### Finding the pressure at which MgZnSeS (P3m1) reaches a given c-axis lattice thermal conductivity at 300 K

In this exercise, the pressure is varied until the c-axis lattice thermal conductivity at 300 K of MgZnSeS (P3m1) equals 10.8 W/(m K) within 0.5 W/(m K). The values are calculated with PET-MAD-S 1.6+D3(BJ) using UPET 0.3.1. Runs may be carried out at 0, 1.5, 3 and 6 GPa, and at no other settings.

A first calculation at 1.5 GPa gives a value of 12.3 W/(m K). The result lies above the target. To learn in which direction to move, we make a second run at 3 GPa and obtain 11.7 W/(m K). A linear estimate from the last two results places the target near 5.2 GPa. We therefore run at 6 GPa, the nearest setting available, and obtain 9.4 W/(m K). No available setting meets the target of 10.8 W/(m K). It lies between the results for the neighbouring settings 3 GPa and 6 GPa, but both fall outside the tolerance. The nearest result is that for 3 GPa, namely 11.7 W/(m K), and linear interpolation places the target at about 4.2 GPa.

The following table gathers the runs just described, arranged in the order in which they were performed.

<table>
<tr><th>pressure (GPa)</th><th>c-axis lattice thermal conductivity at 300 K (W/(m K))</th></tr>
<tr><td>1.5</td><td>12.3</td></tr>
<tr><td>3</td><td>11.7</td></tr>
<tr><td>6</td><td>9.4</td></tr>
</table>